Our goal is a refractive index of 2.424, within 0.040, and the candidates are 9 crystals of two elements. Each is calculated separately with PBEsol using VASP. It should be kept in mind that the geometries come from a prior relaxation with PBE. Earlier calculations give the band gap of each candidate, and these values are listed in the table below.

| candidate | structure | band gap (eV) |
|---|---|---|
| PbBr2 | rutile | 2.5 |
| BN | wurtzite | 5.0 |
| ZnS | P6_3mc | 1.9 |
| PbI2 | rutile | 2.0 |
| BeF2 | P3_121 | 8.2 |
| CdF2 | rutile | 2.7 |
| ZnS | wurtzite | 1.9 |
| MgTe | wurtzite | 2.3 |
| MgF2 | rutile | 6.6 |

In earlier results for crystals of two elements, a larger band gap has mostly been accompanied by a lower refractive index. We use this trend to decide which of the candidates to examine.

1. The first candidate is BeF2, and its refractive index comes out as 1.335.
2. Because the last value is too low, the next candidate should have a smaller band gap. CdF2, at 2.7 eV, is chosen and yields 1.613.
3. Being below the target, the result points toward a smaller band gap, so we calculate ZnS (P6_3mc) (1.9 eV) and find 2.461.

With that, the search is over, since this crystal matches the target within the tolerance after three runs.